Task: find the isotropic strain at which the volume per atom of GaN (wurtzite) reached 11.32 Å³, within 0.05 Å³. Calculations were run with PBE in the unnamed plane-wave code. Settings available for the runs: -3, -2.4, -1.8, -1.2, -0.6 and 0 %. Nothing in between could be run.

First run at -3 %: 10.73 Å³. The value so far was too low. Since a stretched lattice has more volume per atom, the next run used -2.4 %, on the side this pointed to, and gave 10.93 Å³. A straight line through the last two runs reached the target at about -1.23 %. The nearest available setting was -1.2 %, which gave 11.34 Å³. This result was close enough to the target of 11.32 Å³, within the tolerance, and the search was finished.